### Matching a required shear modulus within a set of crystals with the Heusler structure

Aim: among 9 crystals with the Heusler structure, find one with a shear modulus of 9.33 GPa (tolerance 1.00 GPa). Each candidate is calculated in turn with vdW-DF-C09, using SIESTA 5.4.2. The candidates and their volumes per atom, known from earlier runs:

| candidate | volume per atom (Å³) |
|---|---|
| Cs2HgS | 34.047 |
| MgCdAg2 | 18.031 |
| LiMg2Zn | 17.652 |
| LiMg2Ag | 18.075 |
| Cs2HgTe | 40.489 |
| MgAlAg2 | 16.896 |
| Cs2HgSe | 36.016 |
| LiMg2Ga | 18.401 |
| MgScAg2 | 18.447 |

For crystals with the Heusler structure, a larger volume per atom has mostly gone with a lower shear modulus in earlier results. This guides the choice here. For MgCdAg2, taken first, the calculated shear modulus is 29.23 GPa. Since the last result is too high, tried Cs2HgS (a larger volume per atom, 34.047 Å³) and got 9.83 GPa. Match found: this is the crystal that was looked for. Search closed.